# Searching single layers that contain selenium for a target electron affinity

The question here is which of 11 single layers that contain selenium has an electron affinity of 4.0 eV, to within 0.1 eV. We calculate the electron affinity for one candidate at a time with LDA in Quantum ESPRESSO 7.5. Structures were not relaxed in these runs but taken from a prior relaxation with PBEsol.

Earlier calculations provide the band gap for every candidate, shown here.

| candidate | band gap (eV) |
|---|---|
| GeSnSe2 | 0.962 |
| WMoSe4 | 1.539 |
| PbPSe3 | 1.405 |
| GeSnSe2S2 | 0.333 |
| Sn2SeS | 0.955 |
| Hf2Pt2Se3S5 | 0.867 |
| W2MoSe6 | 1.604 |
| ZrHfSe4 | 0.303 |
| Pt3TeSe3S2 | 1.354 |
| HfPtSe4 | 0.582 |
| Ge2SeS | 1.049 |

Previous results for single layers that contain selenium point to a trend: a larger band gap mostly comes with a smaller electron affinity. The search follows this trend. We start with Pt3TeSe3S2, which gives 4.6 eV. The result is too high. Choosing a larger band gap, we take W2MoSe6, whose band gap is 1.604 eV, and get 3.8 eV. From a straight line through the last two results, the band gap we want is about 1.542 eV. The nearest remaining candidate is WMoSe4 (1.539 eV), giving 3.9 eV. The result meets the target of 4.0 eV, so this is the crystal we wanted.